# Search over biaxial strain in the (001) plane for a target band gap in Li5CuSO2 (P4/mmm)

The task is to find the biaxial strain in the (001) plane at which the band gap of Li5CuSO2 (P4/mmm) reaches 2.30 eV, within 0.01 eV, using PBE calculations in VASP. Runs are possible at -1.2, 0, +1.2 and +2.4 % only, so the answer has to be one of these settings.

The first run, at 0 %, gives 2.40 eV. This is too high, and one run does not show which way to go, so a second run is made at −1.2 %. It gives 2.47 eV. Linear estimation from the last two runs gives about +1.7 %. At +1.2 %, the closest setting available, the result is 2.35 eV. From a linear estimate through the last two runs, the target lies near +2.2 %, so the next run is at +2.4 %, the closest setting available. It gives 2.30 eV. This is within the tolerance, and the search ends after four runs.